Finding the biaxial strain in the (110) plane that gives MnPt (P4/mmm) a chosen strain normal to the plane

At which biaxial strain in the (110) plane does the strain normal to the plane of MnPt (P4/mmm) come to 1.04 %? The tolerance is 0.10 %. To answer this, I ran PBEsol calculations in GPAW 26.7.0. The set of possible settings is -1, -0.5, +0.5 and +1 %, and no others can be run.

The first run, at +0.5 %, gives -0.55 %. So far the result is too low. Since a crystal that is stretched in a plane usually gets thinner across it, the next setting should be -1 %. The run with -1 % gives 1.09 %.

The target of 1.04 % is met within the tolerance. The search took two runs. An interpolation between the runs gives about -0.954 % for exactly 1.04 %.